BaCaTi2O6 (P4/mmm): mean nearest-neighbour distance as controlled by pressure

Using rigid-ion Morse in LAMMPS 22 Jul 2025, the pressure was adjusted from run to run to bring the mean nearest-neighbour distance of BaCaTi2O6 (P4/mmm) to 2.0769 Å, within 0.0020 Å. The available settings are limited to 0, 4, 8 and 12 GPa.

Starting at 0 GPa, the value obtained is 2.1062 Å. The value so far is too high. Since pressure usually brings the atoms closer together, the next run used 8 GPa, which gave 2.0774 Å. This is within the tolerance of the target, so the search ends here.